## Solution: tuning the mean nearest-neighbour distance of CdO (rock salt) through the pressure

The task is to find the pressure that brings the mean nearest-neighbour distance of CdO (rock salt) to 2.3183 Å within 0.0030 Å. I use PBE in SIESTA for each run. The settings available to me are 0, 3, 6 and 12 GPa, and nothing in between.

My first calculation is at 0 GPa, and the result is 2.3730 Å. With the value too high, I use the fact that pressure usually brings the atoms closer together and pick 6 GPa next. This gives 2.3426 Å. A linear estimate from the last two runs puts the target at about 10.8 GPa. I use the nearest setting, 12 GPa, and obtain 2.3181 Å. I am now within the tolerance of the target and stop after three runs.

Here is the full list of runs, kept in the order I ran them.

| pressure (GPa) | mean nearest-neighbour distance (Å) |
|---|---|
| 0 | 2.3730 |
| 6 | 2.3426 |
| 12 | 2.3181 |